Finding the pressure at which YScInN3 (C2/m) reaches a target lattice parameter c

Calculations with PET-MAD-S 1.6 in UPET 0.3.1 are used to find the pressure that brings the lattice parameter c of YScInN3 (C2/m) to 6.49 Å, within 0.01 Å. Calculations can be done at 0, 4, 8, 12 and 16 GPa and at no other setting.

At 0 GPa, the first run gives 6.66 Å. It is known that pressure usually shortens the lattice parameters. With the current value too high, the search continues at 8 GPa, which yields 6.57 Å. By a linear estimate from the last two runs, the target lies at about 15.1 GPa. The next run is at 16 GPa, the nearest available setting, and gives 6.49 Å. This agrees with 6.49 Å to within the tolerance, and the search is complete.

The table below lists every run described above, in the order in which it was made.

| pressure (GPa) | c (Å) |
|---|---|
| 0 | 6.66 |
| 8 | 6.57 |
| 16 | 6.49 |